Setting the density of GeSnO4 (I-4m2) by varying the biaxial strain in the (100) plane

The aim is the biaxial strain in the (100) plane at which GeSnO4 (I-4m2) has a density of 6.2 g/cm³, to within 0.1 g/cm³. Calculations use PBEsol in VASP. The available settings are -4.5, -3, -1.5 and 0 %. No other setting can be run.

A first run at 0 % yields 5.8 g/cm³. It is known that stretching a crystal usually lowers its density. Because the current value is too low, the next run used -3 % and obtained 6.0 g/cm³. Still short of the target in the right direction, the search continues at -4.5 %. It gives 6.2 g/cm³. This is within the tolerance. The search is complete after three runs.